The task: among 16 crystals of three elements, find one with a transverse speed of sound of 3.282 km/s, within 0.100 km/s. Each candidate is calculated in turn with r2SCAN in VASP. Each candidate comes with a known mean atomic mass:

| candidate | mean atomic mass (u) |
|---|---|
| Ga2InP3 (I-4m2) | 57.86 |
| Ga4InAs5 (I-4) | 76.83 |
| Pt2SeS (P4/mmm) | 125.30 |
| AlIn2N3 (I-4m2) | 49.77 |
| CaCd3F8 (Pm-3m) | 44.11 |
| B2PN (P3m1) | 16.65 |
| Y2C3N6 (C2/m) | 27.08 |
| Ga4Sb3P (P-43m) | 84.39 |
| Cd2HgS3 (P3m1) | 86.93 |
| InCuSe2 (I-42d) | 84.08 |
| SrMg2Bi2 (P-3m1) | 110.84 |
| Al2RhRu (P4/mmm) | 64.49 |
| CaMg3H8 (Immm) | 10.09 |
| CaMgGe (half-Heusler) | 45.67 |
| NbCuO3 (C2/m) | 40.89 |
| BaAlSn (P-6m2) | 94.34 |

We can use a trend here. Earlier results for crystals of three elements show that the transverse speed of sound is mostly lower where the mean atomic mass is higher. This points to the next candidate.

1. First up: AlIn2N3, with a transverse speed of sound of 3.478 km/s.
2. The value is above the target. Next is Ga2InP3, with a higher mean atomic mass of 57.86 u. It gives 3.268 km/s.

Close enough. This is the crystal with a result near 3.282 km/s, and no more candidates are needed.